### A search over biaxial strain in the (110) plane for the wanted density of Ba2SrCaTi4O12 (I4/mmm)

Take Ba2SrCaTi4O12 (I4/mmm). We change its biaxial strain in the (110) plane until the density is 5.39 g/cm³, within 0.01 g/cm³. The calculations are rigid-ion Morse, done in LAMMPS. The catch is that runs exist for -3, -2, -1 and 0 % and for nothing in between.

At 0 %, the first run gives 5.31 g/cm³. The value came out too low. What we know is that stretching a crystal usually lowers its density. So -2 % is the sensible next step. It gives 5.46 g/cm³. A linear estimate from the last two points puts the target near -1.1 %. We run at -1 %, the closest available setting. That gives 5.39 g/cm³. That is close enough to the target. The search took three runs.